**Screening crystals that contain phosphorus by their minimum direct gap**

We wish to identify which of 8 crystals that contain phosphorus comes within 0.070 eV of a minimum direct gap of 4.800 eV. Each candidate is calculated separately in VASP with optB88-vdW. The table below gives the mean atomic mass of each candidate, which is known in advance.

| candidate | structure | mean atomic mass (u) |
|---|---|---|
| Al2SbP | P3m1 | 51.67 |
| InP | wurtzite | 72.90 |
| LiPN2 | I-42d | 16.48 |
| B4PN3 | P-43m | 14.53 |
| GaBP2 | P-4m2 | 35.62 |
| Al2BP3 | Imm2 | 26.28 |
| Ga2AsP | R3m | 61.34 |
| Al2InAsP2 | P3m1 | 50.94 |

For crystals that contain phosphorus, earlier results suggest a simple rule: where the mean atomic mass is higher, the minimum direct gap is mostly smaller. We let this rule guide the search. For the first run we choose GaBP2, and obtain 0.880 eV. We are below the target, so we look for a lower mean atomic mass. The choice falls on LiPN2, with 16.48 u, which gives 4.752 eV. This crystal therefore meets the target of 4.800 eV, and the search is complete. It took two runs.